On the biaxial strain in the (0001) plane required for a given volume per atom in ZnS (P6_3mc)

The aim is to find the biaxial strain in the (0001) plane at which ZnS (P6_3mc) has a volume per atom of 19.46 Å³, to within 0.04 Å³. Calculations were carried out with PET-MAD-S 1.6 in UPET 0.3.1. The available settings are limited to -0.8, 0, +0.8 and +1.6 %.

A first calculation at +1.6 % gives a value of 20.01 Å³. So far the value is too high. It is known that stretching a crystal usually gives it more volume. The search therefore continues with 0 %, and the result is 19.58 Å³. A straight line through the last two runs reaches the target at about -0.45 %. The nearest available setting, -0.8 %, gives 19.36 Å³. The target of 19.46 Å³ lies between the results for -0.8 % and 0 %, which are neighbouring settings, but neither result falls within the tolerance. The closer of the two is -0.8 %, with 19.36 Å³. Linear interpolation between the two results places the target at about -0.44 %.